### Finding the share of Ti replaced by Hf that gives TiO2 (rutile) the lattice parameter c we want

At which share of Ti replaced by Hf does TiO2 (rutile) reach a lattice parameter c of 3.076 Å, within 0.010 Å? I worked this out with PBEsol calculations in the unnamed code. Only 0, 25, 50, 75 and 100 % are available as settings for these runs.

The first run, at 25 %, gave 3.012 Å. The value was below the target, so I added a run at 50 % to see the direction. That gave 3.076 Å. With that, the target of 3.076 Å is met within the tolerance, and the search is done.